This example shows how to search 9 crystals that contain gallium for an estimated Vickers hardness of 4.65 GPa, to within 0.10 GPa, by calculating the estimated Vickers hardness of one candidate at a time with LDA in VASP 6.6.1.

Earlier calculations give the formation energy for every candidate, as shown here.

| candidate | structure | formation energy (eV/atom) |
|---|---|---|
| Ga2InAs2P | P3m1 | -0.26 |
| Al2Ga2InAs5 | Imm2 | -0.34 |
| Al2GaSbAs2 | P3m1 | -0.27 |
| AlGaIn2SbAs3 | Pmm2 | -0.23 |
| GaIn2P3 | Imm2 | -0.27 |
| Ga3As2P | P3m1 | -0.34 |
| Ga2InN3 | P3m1 | -0.53 |
| AlGa4As3P2 | R3m | -0.38 |
| Ga2In2SbAs3 | Amm2 | -0.18 |

Earlier results for crystals that contain gallium show that those with a higher formation energy mostly have a lower estimated Vickers hardness. We use this to guide our choice. The first candidate is Ga3As2P. Its estimated Vickers hardness comes out as 7.36 GPa. That is too high, so we pick a crystal with a higher formation energy: AlGaIn2SbAs3, whose formation energy is -0.23 eV/atom. It gives 4.79 GPa. Since the value is too high, we look for a higher formation energy. Ga2In2SbAs3 has -0.18 eV/atom, and its result is 4.72 GPa. This is close enough, so this crystal is our answer after three runs.